At which pressure does the minimum direct gap of Na8Ti3SnO12 (C2) reach 3.06 eV, give or take 0.01 eV? Calculations with PBEsol in VASP 6.6.1 can answer that. Runs are possible at 0, 2, 4 and 8 GPa, and at no other settings.

A first calculation at 0 GPa yields 2.96 eV.

The opening run sat at one end of the range of settings, and its value was too low. With only one direction left to explore, we move to 4 GPa, which produces 3.06 eV. This is close enough to the target of 3.06 eV, and the search stops.